# Screening crystals of two elements for a given Young's modulus

The aim is to find, among 14 crystals of two elements, one with a Young's modulus of 97 GPa to within 4 GPa. Each candidate is calculated in turn with PET-OMat-S+D3(BJ) in UPET 0.3.1.

Known values of the mean nearest-neighbour distance, from earlier calculations, are as follows:

```
candidate     structure  mean nearest-neighbour distance (Å)
Si3N4             I-43d                                1.745
Na2S       antifluorite                                2.789
InAs               Pa-3                                2.638
NiO2              Fd-3m                                1.868
La2O3             P-3m1                                2.429
HgTe           wurtzite                                2.836
HgS         zinc blende                                2.564
AlAs               Pa-3                                2.430
SnS2          CdI2 type                                2.582
GaAs               Pa-3                                2.441
TiCl4              P2/c                                2.254
InSe           P6_3/mmc                                2.662
Sc2O3             P-3m1                                2.104
GeO2           P4_12_12                                1.766
```

In earlier results for crystals of two elements, the mean nearest-neighbour distance and the Young's modulus mostly moved in opposite directions, with a larger mean nearest-neighbour distance matching a lower Young's modulus. This informs which candidate comes next.

1. We begin with InAs, which gives 65 GPa.
2. The result falls short of the target. We move to a smaller mean nearest-neighbour distance and take HgS (2.564 Å), which yields 46 GPa.
3. Contrary to the rule of thumb, the result for HgS is further from the target. So the mean nearest-neighbour distance does not fully determine the outcome. The search goes on. To raise the value, the next candidate has a smaller mean nearest-neighbour distance. This is La2O3 at 2.429 Å, giving 110 GPa.
4. A straight line through the last two results puts the target at a mean nearest-neighbour distance of about 2.456 Å. Of the remaining candidates, GaAs comes nearest (2.441 Å), and it gives 98 GPa.

The result is close enough to 97 GPa, and this crystal completes the search.